### Which of the crystals of space group Cm has the wanted band gap

Target: a band gap of 1.927 eV, within 0.080 eV. Candidates: 13 crystals of space group Cm. Each is calculated in turn with PBE+D3, using CP2K 2026.2.

Earlier calculations give the volume per atom of each candidate:

```
candidate      volume per atom (Å³)
MgZn3S4                       20.43
Al2InN3                       12.12
GaIn5Sb5As                    33.66
Al3InSb2AsP                   26.95
Al4Sb3P                       27.12
MgZn3Se4                      23.76
Bi4TeSe2S3                    28.55
SiGe7                         23.34
MgZn3O4                       12.28
GeSn2Sb                       26.41
MgZn3Te4                      30.03
Al7InSb4As2P2                 26.24
Bi3SbTe3S3                    30.27
```

For crystals of space group Cm, a larger volume per atom has mostly gone with a smaller band gap in earlier results, and the choice follows this.

First candidate: MgZn3Se4, with 1.445 eV. Too low, so next a crystal with a smaller volume per atom: SiGe7, at 23.34 Å³. It gives 0.000 eV. SiGe7 does not follow the guide, as its result moved away from the target. So more than volume per atom matters, and the search continues. Since the value is too low, the next candidate has a smaller volume per atom: Al2InN3, with 12.12 Å³. Result: 1.890 eV. This is the crystal sought, and the search stops here after three runs.